Which of 17 crystals of space group I4/mmm has a formation energy of -2.9013 eV/atom, within 0.1000 eV/atom? The formation energy is calculated with MACE-MPA-0 in MACE 0.3.16, one candidate at a time. Before the search, we gather the mean nearest-neighbour distance of each candidate from earlier calculations into a table.

\begin{tabular}{lr}
\hline
candidate & mean nearest-neighbour distance (Å) \\
\hline
Al3Fe2 & 2.4357 \\
LaRu2Ge2 & 2.6427 \\
LaCo2Ge2 & 2.5343 \\
Ba4ZrTiSn2O12 & 2.2295 \\
VSi2 & 2.5516 \\
Mn2FeCo2 & 2.4091 \\
ZrTi2Si2 & 2.5252 \\
ZrCo2Si2 & 2.3742 \\
ZrHf2CN2 & 2.2618 \\
W2Mo & 2.7423 \\
VCo3 & 2.4881 \\
CsLi2CuO2 & 2.1366 \\
Ba2SrCaTi4O12 & 2.1407 \\
AgW4 & 2.7079 \\
Nb3Pd4 & 2.7325 \\
TaNb2C3 & 2.2351 \\
Li2La2Si3O10 & 1.8559 \\
\hline
\end{tabular}

For crystals of space group I4/mmm, earlier results suggest that the formation energy tends to be higher when the mean nearest-neighbour distance is larger. We let this guide the search.

Our first choice is LaRu2Ge2, which gives -0.6960 eV/atom. Too high. We therefore choose CsLi2CuO2, whose mean nearest-neighbour distance is smaller (2.1366 Å), and find -1.3004 eV/atom. This is too high, so we turn to a crystal with a smaller mean nearest-neighbour distance: Li2La2Si3O10, with 1.8559 Å. It gives -2.8692 eV/atom. We have found the crystal we were looking for, which ends the search.